A target formation energy among crystals that contain scandium

Which of 12 crystals that contain scandium has a formation energy of -1.3319 eV/atom, within 0.1000 eV/atom, is settled here by calculating the candidates one after another with r2SCAN in VASP.

Listed below is the mean atomic mass of each candidate, which is already known.

\begin{tabular}{lr}
\hline
candidate & mean atomic mass (u) \\
\hline
Y2ScIn5N8 (Pm) & 57 \\
LaScO3 (P3m1) & 46 \\
ScAs (P6\_3/mmc) & 60 \\
ScNb2GaO8 (C222) & 36 \\
ScAlIn2O6 (Cm) & 40 \\
ScZrAg6 (P-6m2) & 98 \\
Lu3ScOs8 (P3m1) & 174 \\
Sc2TeO2 (I4/mmm) & 50 \\
ScAuSi (P-6m2) & 90 \\
Sc5GeTe4 (I4/m) & 81 \\
BaScNbPbO6 (R3) & 58 \\
ScNbN2O (Cmmm) & 36 \\
\hline
\end{tabular}

As earlier results for crystals that contain scandium show, those with a higher mean atomic mass tend to have a higher formation energy, which serves as a guide in choosing candidates.

A first calculation for ScAlIn2O6 yields -2.5918 eV/atom.

The result is too low, so the next candidate should have a higher mean atomic mass: ScAuSi, at 90 u, which gives -0.8161 eV/atom.

Linear estimation from the last two results gives a mean atomic mass of about 75 u. Of the remaining crystals, Sc5GeTe4, at 81 u, lies nearest, and it yields -1.2822 eV/atom.

The tolerance is satisfied, which identifies this crystal as the one the search was looking for.